The biaxial strain in the (001) plane that brings the density of Li3PO4 (Pnma) to 2.51 g/cm³ ± 0.01 g/cm³ is sought, using PBEsol in VASP. The answer must come from runs at -3, -2, -1 and 0 %, since these are the only settings that can be computed.

Run 1 is at -1 %: 2.48 g/cm³. Stretching a crystal usually lowers its density. As the value is too low, -3 % is the next setting to try. It gives 2.54 g/cm³. From a straight line through the last two points, the target lies near -2.0 %. At -2 %, the nearest setting, the result is 2.51 g/cm³. The target is met within the tolerance, which ends the search.